## Finding the strain along [010] under uniaxial stress that gives Mg3Zn2S5 (Immm) the wanted volume per atom

The aim of this search is the strain along [010] under uniaxial stress that brings the volume per atom of Mg3Zn2S5 (Immm) to 17.40 Å³ within 0.02 Å³. All runs use PBE in CP2K 2026.2. My runs are restricted to -3, -2, -1 and 0 %.

I started at 0 %, which gives 17.61 Å³. The value so far was too high. Since stretching a crystal usually gives it more volume, I moved to -1 %, on the side this points to, and obtained 17.52 Å³. Drawing a straight line through the last two results, I estimate the target at roughly -2.3 %. I ran the closest available setting, -2 %, and got 17.43 Å³. I kept going in the same direction, to -3 %, since the last step was not large enough. This gave 17.35 Å³. The search stops here without success. Between the neighbouring settings -3 % and -2 %, the result passes the target of 17.40 Å³, but neither of them comes within the tolerance. Of the two, -2 % is closer, giving 17.43 Å³. Linear interpolation between their results puts the target at about -2.4 %.